Finding the biaxial strain in the (111) plane that gives Zn3BeTe4 (P-43m) a chosen minimum direct gap

Calculations with WC in GPAW are used to find the biaxial strain in the (111) plane at which the minimum direct gap of Zn3BeTe4 (P-43m) comes to 1.541 eV, within 0.010 eV. Before these calculations, the structures were relaxed with r2SCAN. Calculations can be run only at the settings -0.75, 0, +0.75 and +1.5 %, so the answer has to be taken from among these values.

The search starts at 0 %, with a result of 1.641 eV. The value is too high, but one run alone does not show the direction. A run at +1.5 % follows and gives 1.432 eV.

A straight line through the last two runs reaches the target at about +0.72 %. The nearest available setting is +0.75 %, which gives 1.535 eV. The result lies within the tolerance, and the search stops here.